**Selecting one of the crystals that contain zirconium by its effective electron mass**

The question is which of 12 crystals that contain zirconium has an effective electron mass of 0.33 mₑ, within 0.01 mₑ. I calculate the effective electron mass with PW91 in SIESTA 5.4.2, one candidate at a time. I collected the minimum direct gap of the candidates from earlier calculations in the following table.

```
candidate           minimum direct gap (eV)
CaZrAl2O6 (P4/mmm)                    2.395
MgZrAl2O6 (P4/mmm)                    2.623
ZrSi2O6 (C222)                        5.317
ZrGeO4 (Cmmm)                         1.033
ZrAl2PbO6 (P4/mmm)                    2.599
BaZrAl2O6 (P4/mmm)                    2.091
BaZr2SnO6 (Pmm2)                      3.129
ZrSi2GeO8 (C2)                        4.255
ZrHfO4 (P-4m2)                        4.230
SrZrAl2O6 (P4/mmm)                    2.290
Sr2ZrHfO6 (I4/m)                      3.808
SrCaZr2O6 (P4/mmm)                    3.285
```

Earlier results for crystals that contain zirconium show that those with a larger minimum direct gap mostly have a larger effective electron mass. I used this to guide the choice.

For ZrAl2PbO6, the first candidate, I get 0.71 mₑ.

Since the result is above the target, I picked a crystal with a smaller minimum direct gap: ZrGeO4, at 1.033 eV. It gives 0.33 mₑ.

The result meets the target value 0.33 mₑ, so this is the crystal I was looking for.